Search among crystals of space group I4_1/amd for a prescribed band gap

Target: a band gap of 5.096 eV within 0.200 eV, among 9 crystals of space group I4_1/amd. Each candidate was calculated individually with PBEsol using Quantum ESPRESSO. Values of the mean nearest-neighbour distance from earlier calculations are collected below for all candidates.

```
candidate  mean nearest-neighbour distance (Å)
SrSi2                                   2.5989
LiAlO2                                  1.9014
YAlN2                                   2.0413
Al2Cu                                   2.5725
Li4PbN2                                 2.0536
NbB2                                    1.9918
LaPO4                                   1.7001
Li3GaN2                                 1.9073
Ta2N                                    2.1417
```

Within crystals of space group I4_1/amd, earlier results link a larger mean nearest-neighbour distance to a smaller band gap in most cases. The candidates were chosen on this basis. The calculation for Li3GaN2, taken first, yields 1.668 eV. Too low. Moving to a smaller mean nearest-neighbour distance, the next candidate is LaPO4 (1.7001 Å), which yields 4.982 eV. This crystal is the one sought, and the search ends after two runs.